There are 14 crystals that contain indium to choose from, and the one wanted has a maximum zone-centre phonon frequency without LO shift of 652.47 cm⁻¹, to within 10.00 cm⁻¹. Its maximum zone-centre phonon frequency without LO shift is found by calculations with PET-OMAD-S in UPET, done for one candidate after another.

The following table shows the mean nearest-neighbour distance of the candidates, which is known from earlier calculations.

| candidate | structure | mean nearest-neighbour distance (Å) |
|---|---|---|
| InAuS2 | I-42d | 2.4823 |
| AlIn2As3 | P3m1 | 2.5429 |
| AlInBN3 | Cm | 1.7143 |
| LiIn2Ir | Heusler | 2.7914 |
| Al3InAs4 | P-4m2 | 2.4843 |
| Ga2InAsP2 | I-4m2 | 2.4169 |
| In2PN | R3m | 2.2666 |
| In5SbAsP3 | R3m | 2.5862 |
| AlIn3As4 | P-43m | 2.5380 |
| Al3In2Sb2P3 | Cm | 2.4685 |
| InB5Sb5As | Cm | 2.2518 |
| Zn3InAs2P | P-6m2 | 2.4697 |
| InCuSn | P4mm | 2.8891 |
| Sc3Ga3In2N8 | Pm | 2.0099 |

Among crystals that contain indium, the maximum zone-centre phonon frequency without LO shift has mostly been found to decrease as the mean nearest-neighbour distance becomes larger in earlier results, so this helped decide which candidate to try next.

Starting with LiIn2Ir, the maximum zone-centre phonon frequency without LO shift comes out as 318.89 cm⁻¹. This is too low, so the next candidate has a smaller mean nearest-neighbour distance: Ga2InAsP2, with 2.4169 Å. It gives 337.83 cm⁻¹. Since the result is below the target, a crystal with a smaller mean nearest-neighbour distance is chosen next. This is Sc3Ga3In2N8, whose mean nearest-neighbour distance is 2.0099 Å, and it gives 657.05 cm⁻¹. This matches the target of 652.47 cm⁻¹ within the tolerance, so the search among the crystals ends here.